To identify which of 13 crystals that contain iron had a net spin moment per atom of 0.67 μB within 0.05 μB, the candidates were calculated individually with r2SCAN in VASP.

The table below gives the mean nearest-neighbour distance of every candidate, as known from previous calculations.

```
candidate   structure  mean nearest-neighbour distance (Å)
Fe3CoNi4B4       Amm2                                2.098
FeNi          WC type                                2.494
CrFeNiPt         Pmm2                                2.511
La3Al2FeO9       Cmmm                                2.042
Fe2PtSn         F-43m                                2.693
Sr2FeBiO6      P4/mmm                                2.151
ScMnFeBiO6         R3                                1.993
TaFe2W        Heusler                                2.629
Fe2Ni4Ir3        Imm2                                2.519
FeNiPt2        P4/mmm                                2.651
Ti2FeRuO6          Cm                                1.870
InFe6Si          R-3m                                2.395
MnFeNi3Pd3       P4mm                                2.561
```

For crystals that contain iron, previous results indicated that the mean nearest-neighbour distance and the net spin moment per atom mostly rose together, those with a larger mean nearest-neighbour distance having a larger net spin moment per atom. This informed the selection.

1. The first candidate was Fe2PtSn, whose net spin moment per atom came out as 1.42 μB.
2. The value lay above the target, so the search moved to a smaller mean nearest-neighbour distance. For InFe6Si, with 2.395 Å, the calculation gave 1.87 μB.
3. For InFe6Si, the result moved in the wrong direction, so the mean nearest-neighbour distance alone did not determine the outcome. To lower the result, a candidate with a smaller mean nearest-neighbour distance was selected, namely Ti2FeRuO6 (1.870 Å). It gave 0.40 μB.
4. A linear estimate based on the last two results gave a mean nearest-neighbour distance of about 1.966 Å. The candidate ScMnFeBiO6, with 1.993 Å, was closest and resulted in 0.70 μB.

With this result the search was complete, as the crystal met the target.